The goal is a maximum zone-centre phonon frequency without LO shift of 858.2 cm⁻¹, within 3.0 cm⁻¹, for SnSiO4 (Cmmm). The setting to adjust is the biaxial strain in the (010) plane, and each run uses PBEsol in GPAW 26.7.0. The settings that can be run are -1.2, 0, +1.2 and +2.4 %, and nothing in between.

The search begins at 0 %, which gives 827.4 cm⁻¹. At this point the result is too low, but one run cannot show the direction. A second run at +1.2 % yields 805.6 cm⁻¹. Taking a straight line through the last two points, the target falls at about −1.7 %. Running at the nearest setting, −1.2 %, gives 856.5 cm⁻¹. The target of 858.2 cm⁻¹ is now met within the tolerance, and the search is complete.